At which number of layers does the minimum direct gap of B2O3 (R-3c) come to 5.00 eV, within 0.03 eV? Calculations with LDA, carried out in SIESTA, are used to answer this. The crystal structures had been relaxed with r2SCAN+rVV10 before these calculations. Runs are possible at 1, 2, 3 and 4 layers, and at no intermediate or other setting.

A first run is made at 1 layer. It gives 5.71 eV. The first run, at the extreme setting, gave a value that was too high, which leaves only one direction open. The run at 2 layers comes next and yields 5.22 eV. The last step was in the right direction but not large enough, and the next run, at 4 layers, gives 4.92 eV. The runs at 2 layers and 4 layers lie on either side of the target. The next run, at 3 layers, gives 5.00 eV. The target is thus met within the tolerance, and the search concludes after four runs.